At which biaxial strain in the (001) plane does the mean nearest-neighbour distance of Si3GeC2 (Cm) come to 1.9422 Å? The answer is found by calculations with LDA in CP2K. A deviation of up to 0.0010 Å is accepted. Only the settings -1.5, -0.75, 0, +0.75 and +1.5 % are available for runs.

Run one uses 0 %. It yields 1.9547 Å. The current value is too high. It is known that stretching a crystal usually moves its atoms apart. The search therefore moves to −1.5 %, which gives 1.9418 Å. The result is close enough to the target. The search finishes after two runs.